In this part we want to find which of 14 films with (010) faces has an electron affinity of 4.60 eV, within 0.10 eV. The electron affinity is calculated for one candidate at a time with r2SCAN in the unnamed plane-wave code. The structures we used were relaxed beforehand with a different method, PBE.

The table below lists the band gap of each candidate, taken from earlier calculations.

| candidate | crystal structure | film | band gap (eV) |
|---|---|---|---|
| K2Au2GeSe4(010) | – | 10 Å, Se at the surface | 1.7 |
| CdHg4TeSe4(010) | Imm2 | 9.0 Å | 0.8 |
| ZrO2(010) | P2_1/c | 5.2 Å | 2.7 |
| Cd5Te4Se(010) | R3m | 9.3 Å | 1.7 |
| Ag4GeCS6(010) | Cm | 17.7 Å | 1.0 |
| Sc3Al2N5(010) | Immm | 4.4 Å | 1.7 |
| AlGaInBSb4(010) | Cm | 4.3 Å | 1.3 |
| MgCd3O4(010) | Cm | 7.1 Å | 1.5 |
| Nb2Se3(010) | P2_1/m | 5.2 Å | 0.4 |
| Ga3InN4(010) | Cm | 8.3 Å | 1.4 |
| Mg3Zn4Cd2O9(010) | – | 15 Å, Cd at the surface | 1.3 |
| GaIn5As6(010) | Cm | 6.5 Å | 0.8 |
| YTaPb2O6(010) | Amm2 | 9.3 Å | 2.9 |
| Al2AsP(010) | Cm | 7.9 Å | 1.6 |

Previous results for films with (010) faces suggest that the band gap and the electron affinity tend to move in opposite directions: a larger band gap mostly means a smaller electron affinity. We let this guide our choice. We started with AlGaInBSb4(010), which gives 3.97 eV. This is lower than we want, so we went to CdHg4TeSe4(010), whose band gap of 0.8 eV is smaller. We get 4.69 eV. That is close enough, so this is the one.